# Crystals of space group R3c: search by Young's modulus

This section searches 16 crystals of space group R3c for a Young's modulus of 29.7 GPa within 7.0 GPa, calculating one candidate after another with PBE in VASP. The table lists the volume per atom of each candidate as obtained in earlier calculations.

\begin{tabular}{lr}
\hline
candidate & volume per atom (Å³) \\
\hline
RuBiO3 & 12.35 \\
LuYO3 & 14.13 \\
TaAgS3 & 20.66 \\
ScAlO3 & 10.04 \\
ZnSiSe3 & 21.00 \\
MgTiO3 & 10.49 \\
ZnSiS3 & 17.32 \\
HfZnO3 & 11.86 \\
ScInO3 & 12.63 \\
LuGaO3 & 11.73 \\
NiBiO3 & 11.74 \\
MgPbO3 & 12.55 \\
YGaO3 & 11.77 \\
LiTaO3 & 10.84 \\
CrFeO3 & 9.90 \\
NaNbO3 & 12.33 \\
\hline
\end{tabular}

Rule from earlier results, limited to crystals of space group R3c: a larger volume per atom mostly goes with a lower Young's modulus. This rule guides the choice.

The first run, on LiTaO3, yields 206.2 GPa. The value is above the target, which calls for a larger volume per atom. TaAgS3, at 20.66 Å³, gives 49.3 GPa. Too high. Next: ZnSiSe3, with a larger volume per atom (21.00 Å³). Result: 25.3 GPa. The tolerance is met, and this crystal is the one looked for. The search took three runs.